**Searching point defects in crystals that contain nitrogen for a crystal with the wanted change in volume per atom**

I search 15 point defects in crystals that contain nitrogen for a change in volume per atom of 3.78 %, within 0.20 %. Each candidate gets its own TPSS calculation in VASP. The distance to the site's neighbours of each candidate is known from earlier calculations and appears in the table below.

| candidate | crystal structure | defect | mean distance to neighbours (Å) |
|---|---|---|---|
| HfTi4N5 | I4/m | 25% Zr | 2.2000 |
| Ti4C3N | R-3m | Cl-doped, cell of 32 atoms | 2.3784 |
| W2Mo3N5 | P-6m2 | 25% Hf | 2.2965 |
| Ti4CN | I-4m2 | O-doped, cell of 30 atoms | 2.1052 |
| Zr2InN | P6_3/mmc | 25% P | 2.5051 |
| Hf4N3 | R3m | 16.7% B | 2.3082 |
| InBSbN | P3m1 | Be-doped, cell of 36 atoms | 1.6283 |
| ZrHfN2 | P-6m2 | 25% C | 2.2836 |
| Al2GaP2N | P3m1 | Hg-doped, cell of 24 atoms | 2.4807 |
| Hf2Ti2CN | Pm | 12.5% V | 2.1052 |
| Sc3InN4 | P4/mmm | Si-doped, −2.4% biaxial strain in the (001) plane, cell of 32 atoms | 2.5262 |
| Ta2AlMoN2 | P4mm | S-doped, cell of 24 atoms | 2.4293 |
| NbVN2 | Pmm2 | 25% Sb | 2.3098 |
| YSc2InN4 | P2/m | 25% O | 2.3637 |
| Al5Ga3N8 | P3m1 | 16.7% Pb | 2.3176 |

Among point defects in crystals that contain nitrogen, a larger distance to the site's neighbours mostly goes with a larger change in volume per atom, according to earlier results. That guides which candidate I try. Hf2Ti2CN with 12.5% V goes first, at -2.26 %. The value is too low. Next is Zr2InN with 25% P, with a larger distance to the site's neighbours of 2.5051 Å, and it gives 5.15 %. A linear estimate places the target at a distance to the site's neighbours near 2.4312 Å. Among the remaining crystals, S-doped Ta2AlMoN2 with 2.4293 Å is closest. It gives 4.00 %. The linear estimate from the last two results points to a distance to the site's neighbours of about 2.4148 Å. Cl-doped Ti4C3N is nearest among those left, with 2.3784 Å, and comes out at 3.65 %. This lies within the tolerance, so the search ends with this crystal after four runs.